## Screening crystals of space group R-3 for a target volume per atom

Search among 15 crystals of space group R-3 for a volume per atom of 11.17 Å³, within 0.20 Å³. Method: PET-OMAD-S in UPET 0.3.1, one candidate per run.

The table lists the mean atomic mass of each candidate, known beforehand.

```
candidate  mean atomic mass (u)
HfAg2MoO6                 58.62
Na2MoSnO6                 35.66
Mg6WTeO12                 32.46
Mg6WSO12                  27.69
W3MoO12                   52.47
CaSnO3                    41.36
MoTe3O12                  41.92
MgSiS3                    29.71
GaInO3                    46.51
Ti3Ni4                    54.05
C                         12.01
AgBiO3                    72.97
WTeO6                     50.93
CaZnC2O6                  22.55
Mg6WSeO12                 30.03
```

The choice relies on earlier results for crystals of space group R-3: where the mean atomic mass is higher, the volume per atom is mostly larger.

First candidate: HfAg2MoO6. Its volume per atom is 11.95 Å³.

A candidate with a lower mean atomic mass should bring the value down. The next one is Ti3Ni4, whose mean atomic mass is 54.05 u, and it gives 12.66 Å³.

The result for Ti3Ni4 moved away from the target, against the rule of thumb. Mean atomic mass is not all that counts. The search continues. A candidate with a lower mean atomic mass should bring the value down. The next one is GaInO3, whose mean atomic mass is 46.51 u, and it gives 11.19 Å³.

With a target of 11.17 Å³, this crystal meets the criterion, and no further crystals are needed.